Tuning the minimum direct gap of PbSeO3 (single layer) by biaxial strain in its plane

Goal: find the biaxial strain in its plane at which the minimum direct gap of PbSeO3 (single layer) reaches 3.76 eV, within 0.01 eV. Calculated with PBEsol in VASP. The available settings are -0.75, 0, +0.75 and +1.5 %. Nothing in between can be run.

Initial setting −0.75 %. Got 3.87 eV.

The value from the first run was too high. That run was already at an end of the available settings. So the search moves to the one side left. Next is +0.75 %, with 3.80 eV.

By a straight line through the last two points, the target lies at about +1.61 %. The run at +1.5 %, the closest setting available, gives 3.76 eV.

The result is within the tolerance. The search is finished after three runs.